The effective hole mass across crystals of space group Cm and the search for a match

We searched 15 crystals of space group Cm for an effective hole mass of 0.462 mₑ (within 0.060 mₑ). The effective hole mass of each candidate was computed in turn with PBEsol in VASP 6.6.1. The band gap of each candidate is known from earlier calculations and is listed below.

```
candidate      band gap (eV)
ZrTiSnPb3O9              2.5
Ge3PbS4                  0.5
Ca2MgCd3Sb4              0.3
Ba4Y2ScGaSe10            1.0
CaMg2CdO4                1.8
AlB3N4                   4.4
Ga2BiN3                  0.6
ZnCdSe2                  0.8
YAl2InN4                 1.5
ZrSi4Ge2SnO16            2.6
Ga8AsP7                  0.6
HfSn3Se2S6               0.3
YGa5N6                   1.6
Mg2ZnCd2Se2S3            1.5
Al2In3As4P               0.6
```

We are guided by earlier results for crystals of space group Cm, in which a larger band gap mostly came with a larger effective hole mass.

The first candidate is Mg2ZnCd2Se2S3, with an effective hole mass of 0.697 mₑ. This is too high, so we turn to a crystal with a smaller band gap: Ba4Y2ScGaSe10, whose band gap is 1.0 eV. It gives 0.432 mₑ. That result lies within the tolerance, which makes this crystal the one sought. The search took two runs in total.